Search over 13 crystals that contain indium for an effective hole mass of 0.252 mₑ within 0.020 mₑ. Method: PBE+D3(BJ) in GPAW, one candidate per run. From earlier calculations, the candidates have the following band gaps.

```
candidate	structure	band gap (eV)
Al5Ga2InTe3Se5	Pm	0.9
Al3In3Se4S2	Cm	1.1
Ga6In2Se5S3	P3m1	0.8
GaInS2	P6_3mc	1.0
LiInS2	P3m1	0.7
GaIn3Te2S2	P3m1	0.4
Ga5InSe6	Cm	0.7
InB5N6	P-62m	3.1
In2NCl	Pmn2_1	1.1
Ga6In2TeSe7	P3m1	0.4
Ga3InSe4	P1	0.7
GaIn5Se5S	P3m1	0.3
Ga2In2TeS3	Cm	0.7
```

Among crystals that contain indium, a larger band gap has mostly gone with a larger effective hole mass in earlier results, and the choice follows this.

Ga5InSe6 comes first and yields 0.189 mₑ. Too low, hence Al5Ga2InTe3Se5, with band gap 0.9 eV, which is larger. It gives 0.288 mₑ. Linear estimate from the last two results: band gap about 0.8 eV. Closest remaining: Ga6In2Se5S3 at 0.8 eV, result 0.265 mₑ. So this crystal is the one sought.